### Search among crystals of four elements for a crystal with a given band gap

To find a band gap of 2.091 eV within 0.200 eV among 10 crystals of four elements, candidates are calculated one at a time with PBEsol+D3 in GPAW. All crystal structures were relaxed beforehand with HSE06. The table gives the known mean atomic mass of each candidate.

```
candidate           mean atomic mass (u)
AlGa3Ag4S8 (C2)                    57.76
Li6Si2SnF18 (P3)                   20.68
Al4GaAsP4 (Cm)                     37.65
Li6SiSn2F18 (P3)                   24.04
InCdAgSe3 (Cm)                     95.34
Ba2BiSbO6 (R-3)                    70.14
AlGa3Ag4Te8 (C2)                  105.53
GaInAg2O4 (P2/m)                   58.03
Mg2InAgSe4 (I-42m)                 73.40
BaLiCuO2 (Imma)                    47.96
```

Since earlier results for crystals of four elements show that a higher mean atomic mass mostly goes with a smaller band gap, the choice follows this trend.

1. For the first candidate, AlGa3Ag4Te8, the band gap is 0.408 eV.
2. A lower mean atomic mass should raise the result, so Mg2InAgSe4 (73.40 u) is calculated next, giving 1.104 eV.
3. The straight line through the last two results reaches the target near a mean atomic mass of 27.84 u. The nearest candidate left is Li6SiSn2F18 (24.04 u), with 5.756 eV.
4. A straight line through the last two points gives a mean atomic mass of about 62.93 u. We take GaInAg2O4, whose mean atomic mass of 58.03 u is nearest among those left, and obtain 0.318 eV.
5. A linear estimate from the last two results places the target at a mean atomic mass of about 46.95 u. The closest remaining candidate is BaLiCuO2, at 47.96 u, which gives 2.014 eV.

This is the crystal sought, and the search ends.